The aim is to find the strain along [0001] under uniaxial stress at which Al2Ni (CdI2 type) has a maximum zone-centre phonon frequency without LO shift of 379 cm⁻¹, to within 2 cm⁻¹. I use PBEsol in VASP. Runs are available at -2.4, -1.6, -0.8 and 0 % and at no other settings.

At -0.8 %, the result is 369 cm⁻¹. This is too low. A single run does not tell me the direction, so I add a run at -1.6 % and get 376 cm⁻¹. The value moved the right way but stopped short, so I try -2.4 %, further along. It gives 384 cm⁻¹. I found no setting that works. The target of 379 cm⁻¹ lies between the results for -2.4 % and -1.6 %, which are neighbours in the list, yet both miss the tolerance. Closest: -1.6 %, with 376 cm⁻¹. Linear interpolation puts the target near -1.90 %.